The task is to find, among 14 crystals that contain antimony, a crystal whose density is 6.6 g/cm³ within 0.1 g/cm³. Calculations with MACE-MPA-0+D3(BJ) in MACE 0.3.16 treat one candidate after another.

The mean atomic mass of each candidate is already known and listed below.

```
candidate      structure  mean atomic mass (u)
Bi2Sb2Te5S            Pm                   133
Ga4SbAs3           P-43m                    78
BiSb5Te6            P3m1                   132
In5SbAs4           I-4m2                   100
SbAsTeSe2            R3m                    96
K5NaSb2O8             P2                    37
Al4SbAs2P           P3m1                    51
In4SbP3            P-43m                    84
LiInBiSb7Te14         Pm                   124
LuSbO3               R-3                    69
InSb2Se4Br          C2/m                    94
In4SbAsP2            R3m                    90
Al7Sb3As4            R3m                    61
Mg3Sb2             P-3m1                    63
```

Earlier results for crystals that contain antimony show that those with a higher mean atomic mass mostly have a higher density. This guides the choice among the candidates.

The calculation for K5NaSb2O8, the first candidate, gives 3.8 g/cm³. This is too low, so a crystal with a higher mean atomic mass is next: In5SbAs4, with 100 u. It gives 5.5 g/cm³. The last value is too low. A higher mean atomic mass points to LiInBiSb7Te14, at 124 u, which gives 6.6 g/cm³. That settles the search: this crystal is the one wanted.